# Locating a desired density among crystals that contain titanium

Which of 14 crystals that contain titanium comes to a density of 6.416 g/cm³, within 0.100 g/cm³? Calculations with BLYP in VASP, made one candidate at a time, answer this.

The following table gives the known mean atomic mass for every candidate.

| candidate | structure | mean atomic mass (u) |
|---|---|---|
| TiCo | CsCl type | 53.40 |
| PbTiO3 | cubic perovskite | 60.61 |
| BaTiO3 | P1 | 46.64 |
| TiSi2 | Immm | 34.68 |
| TiO | P4/mmm | 31.93 |
| TiSi2 | P6/mmm | 34.68 |
| TiAl | WC type | 37.42 |
| TiB2 | P6/mmm | 23.16 |
| Ti3AlC | Pm-3m | 36.52 |
| TiC | WC type | 29.94 |
| BaTiO3 | P4mm | 46.64 |
| TiAl | CsCl type | 37.42 |
| TiC | rock salt | 29.94 |
| BaTiO3 | Amm2 | 46.64 |

For crystals that contain titanium, earlier results indicate that the density is mostly higher where the mean atomic mass is higher. I chose the candidates accordingly.

A first calculation for TiAl (WC type) gave 3.607 g/cm³. As the result was below the target, the next candidate needed a higher mean atomic mass. TiCo, with 53.40 u, gave 6.477 g/cm³. That places the crystal within the tolerance, and the search among the candidates ended there.